Task: among 12 sheets that contain selenium, find one with a minimum direct gap of 0.55 eV, within 0.07 eV. Method: LDA. Program: SIESTA. One candidate per run.

Known values of mean nearest-neighbour distance from earlier calculations are given in the table for each candidate.

```
candidate           form  mean nearest-neighbour distance (Å)
WMoSe4          4 layers                                 2.53
Bi4Te3Se3       2 layers                                 2.96
Al2SeS      single layer                                 2.37
Sn2SeS3     single layer                                 2.60
Ga2In2SeS3  single layer                                 2.39
Sb4Te5Se    single layer                                 2.99
Pt3Se5S         2 layers                                 2.47
WTeSe           2 layers                                 2.60
ZrHfSe4     single layer                                 2.65
GeSe        single layer                                 2.54
Sn3Se5S         2 layers                                 2.67
HgSnSe2     single layer                                 2.68
```

Earlier results for sheets that contain selenium show a trend. Those with a larger mean nearest-neighbour distance mostly have a smaller minimum direct gap. This guides the choice of candidates. The search starts with Ga2In2SeS3. Result: 2.20 eV. The last result is too high, so the search moves to a larger mean nearest-neighbour distance. Bi4Te3Se3 (2.96 Å) gives 0.53 eV. This is the crystal we were looking for. No further candidate is needed.